The density of CdTe (zinc blende) is to be brought to 5.828 g/cm³, within 0.030 g/cm³, by choosing the pressure. The calculations use Quantum ESPRESSO 7.5 with PBEsol. Calculations can be done at 0, 1.5, 3 and 6 GPa and at no other setting.

The first run, at 6 GPa, gives 6.509 g/cm³. It is known that pressure raises the density. With the current value too high, the search continues at 1.5 GPa, which yields 6.022 g/cm³.

By a linear estimate from the last two runs, the target lies at about −0.3 GPa. The next run is at 0 GPa, the nearest available setting, and gives 5.825 g/cm³. The result lies close enough to 5.828 g/cm³, so the search stops after three runs.